To establish the biaxial strain in the (010) plane at which the density of Cd5SeS4 (Cm) equaled 4.82 g/cm³ to within 0.01 g/cm³, a series of Stillinger-Weber calculations was run in LAMMPS. Only the settings 0, +1, +2 and +3 % were available for the calculations.

The search began at +1 %, which gave 4.96 g/cm³. The next step followed from the fact that stretching a crystal usually lowers its density. Given that the value so far was too high, +3 % was evaluated and produced 4.82 g/cm³. This value fell within the tolerance, so the search was concluded after two runs.